**Pressure and the shortest interatomic distance of Al4W (Cm)**

The aim of this series of runs is to find the pressure at which the shortest interatomic distance of Al4W (Cm) reaches 2.550 Å, within 0.002 Å. Each run is a PBEsol calculation in the unnamed code. The settings available for runs are -2, -1, 0, 0.3, 0.7, 1.5, 3, 5, 7.5 and 10 GPa, and each run uses exactly one of them.

The search begins at 0 GPa, where the result is 2.541 Å. The value so far was too low, and since pressure usually brings the atoms closer together, the search moved to -1 GPa, which gave 2.545 Å. According to a linear estimate based on the last two runs, the target is reached at about -2.25 GPa. The nearest available setting is -2 GPa, where the result is 2.550 Å. The result falls within the tolerance around the target 2.550 Å, which ended the search after three runs.